**Screening crystals that contain gold for a target maximum zone-centre phonon frequency without LO shift**

The goal is a maximum zone-centre phonon frequency without LO shift of 2239.6 cm⁻¹, to within 20.0 cm⁻¹, among 10 crystals that contain gold. Candidates are calculated one after another with r2SCAN in VASP 6.6.1.

For all candidates, the mean atomic mass is known in advance:

| candidate | mean atomic mass (u) |
|---|---|
| YAlAu (half-Heusler) | 104.3 |
| Au3Pt2 (R-3m) | 196.2 |
| GaAuO2 (P6_3/mmc) | 74.7 |
| AlAu2 (I4/mmm) | 140.3 |
| AuCSN (P6_3mc) | 63.8 |
| InAuS2 (I-42d) | 94.0 |
| CrAuO2 (R-3m) | 70.2 |
| La2CuAu (P4/mmm) | 134.6 |
| AuCl (wurtzite) | 116.2 |
| MgAu (CsCl type) | 110.6 |

In earlier results for crystals that contain gold, mean atomic masses and maximum zone-centre phonon frequencies without LO shift mostly move in opposite directions: a higher mean atomic mass, a lower maximum zone-centre phonon frequency without LO shift. The selection follows this trend.

Starting with AlAu2, the maximum zone-centre phonon frequency without LO shift comes out at 194.5 cm⁻¹. The value falls short of the target, so the next candidate has a lower mean atomic mass. CrAuO2, at 70.2 u, gives 652.5 cm⁻¹. The result is below the target. We move to a lower mean atomic mass and take AuCSN (63.8 u), which gives 2231.0 cm⁻¹. It meets the target 2239.6 cm⁻¹, and the search ends with this crystal.